Which of the 9 crystals of space group R3m has an elastic constant C11 of 128.60 GPa, within 10.00 GPa? To answer this, candidates were calculated one after another with MACE-MPA-0 in MACE 0.3.16.

Prior calculations have established the mean nearest-neighbour distance of all the candidates, and we summarise them as follows.

| candidate | mean nearest-neighbour distance (Å) |
|---|---|
| CoNi3Cu4 | 2.50 |
| CdCuO2 | 2.04 |
| Cu2Ag3PdSn2 | 2.80 |
| Hf4SeS7 | 2.56 |
| TaNbV3Mn | 2.61 |
| NbSi6C7 | 1.92 |
| Zn4CdO5 | 2.01 |
| Al4GaSb5 | 2.69 |
| TaNb2VC3 | 2.16 |

The selection relied on a trend seen in earlier results for crystals of space group R3m, in which a larger mean nearest-neighbour distance usually accompanies a lower elastic constant C11.

The initial candidate was Zn4CdO5, whose elastic constant C11 came out at 171.17 GPa. To lower the value, a candidate with a larger mean nearest-neighbour distance was selected. TaNb2VC3, with 2.16 Å, gave 478.36 GPa. Against expectation, TaNb2VC3 took the value further from the target. The mean nearest-neighbour distance therefore does not determine the outcome on its own, and the search proceeded. With the result above the target, the search moved to Cu2Ag3PdSn2, whose mean nearest-neighbour distance is larger at 2.80 Å, and obtained 128.94 GPa. This crystal thus satisfies the target of 128.60 GPa and concludes the search.